Finding the share of In replaced by Ga that gives In2SbP (R3m) a set volume per atom

This section looks at the volume per atom of In2SbP (R3m). We look for the share of In replaced by Ga where it equals 29.0 Å³, within 0.3 Å³. All runs use MACE-MPA-0 in MACE 0.3.16. The runs are limited to 0, 37.5, 50, 75 and 100 %.

The first result, at 100 %, is 25.1 Å³.

The search started at one end of the range, and the result was too low. That leaves only the settings on one side. I chose 50 % for the next run. The result was 28.0 Å³.

We draw a straight line through the last two results. It meets the target at about 33 %. So we run at 37.5 %, the closest available setting, and get 28.8 Å³.

This result is within the tolerance. The search took three runs in total.